### Log: screening crystals of three elements by minimum direct gap

Using PBEsol in SIESTA, I compute the minimum direct gap of one candidate after another among 8 crystals of three elements until one is at 4.8 eV to within 0.2 eV. Listing the formation energy of each candidate, taken from calculations done before:

```
candidate             formation energy (eV/atom)
SnSiO4 (P-3m1)                            −1.656
Hf3SiO8 (Pmmm)                            −3.121
ScAgSe2 (P2_12_12_1)                      −1.110
LaNbS4 (I4_1/a)                           −1.418
Al5As3P2 (R3m)                            −0.500
LiLuF4 (P2/c)                             −3.835
TaNbO5 (Cmmm)                             −2.704
Na3ScF6 (Fm-3m)                           −3.300
```

Earlier results for crystals of three elements show that those with a higher formation energy mostly have a smaller minimum direct gap. I use this to choose the next candidate.

1. First run: LiLuF4, with a minimum direct gap of 7.0 eV.
2. That is too high, so next is a crystal with a higher formation energy: TaNbO5, at −2.704 eV/atom. It gives 1.1 eV.
3. The last two results point, along a straight line, to a formation energy near −3.413 eV/atom. I ran Na3ScF6, whose formation energy is −3.300 eV/atom, and got 5.7 eV.
4. A straight line through the last two results puts the target at a formation energy of about −3.183 eV/atom. Among those left, Hf3SiO8 comes nearest (−3.121 eV/atom), and it gives 1.5 eV.

I am closing this search without a match. Going by the results so far and the rule I used to pick candidates, the crystal I want should have a formation energy between −3.300 eV/atom and −3.121 eV/atom, but none of the untried candidates falls in that range. The closest I got, after four runs, was 5.7 eV, for Na3ScF6.